This study identifies, by calculation, the share of Sn replaced by Ge required for the band gap of SnC (wurtzite) to equal 0.99 eV within 0.06 eV. All runs use PBEsol as implemented in Quantum ESPRESSO. The settings considered here are limited to 0, 16.7, 50, 83.3 and 100 %.

An initial run at 100 % yields 2.27 eV. The starting setting lay at the end of the available range and produced a value that was too high. Only settings on one side are thus admissible, and 50 %, tested next, gives 1.96 eV. Although the last step approached the target, it fell short, so a run further on, at 16.7 %, is made. This yields 1.25 eV. A straight line through the last two runs reaches the target at approximately 5 %. The nearest available setting, 0 %, gives 0.99 eV. Agreement with 0.99 eV is thus achieved within the tolerance, concluding the search after four runs.